### Searching sheets that contain sulfur for a chosen electron affinity

Among 8 sheets that contain sulfur, one with an electron affinity of 4.0 eV is sought. The tolerance is 0.1 eV. Calculations run one by one with GPAW 26.7.0 and PBE. These calculations start from structures relaxed with rev-vdW-DF2.

The following table shows the band gap for each candidate. The values come from earlier calculations.

| candidate | form | band gap (eV) |
|---|---|---|
| Ge2SeS | single layer | 1.287 |
| WS2 | 3 layers | 1.255 |
| MnPtS4 | 2 layers | 0.215 |
| Sc2Ge2S5 | 2 layers | 0.996 |
| GePbS3 | single layer | 2.236 |
| GeS | 2 layers | 1.489 |
| Ge2Sb2S5 | 2 layers | 0.457 |
| MoS2 | 4 layers | 1.034 |

This search draws on earlier results for sheets that contain sulfur. In those, the electron affinity was mostly smaller when the band gap was larger. The next candidate is chosen accordingly.

1. The first candidate is GeS. Its electron affinity comes out as 3.4 eV.
2. The value is too low. The search moves to a smaller band gap. For MoS2, with 1.034 eV, the result is 4.3 eV.
3. The linear estimate from the last two results is a band gap of roughly 1.186 eV. WS2, with 1.255 eV, is the closest of those left, and its result is 4.0 eV.

With this result the search is complete after three runs. This crystal is the answer.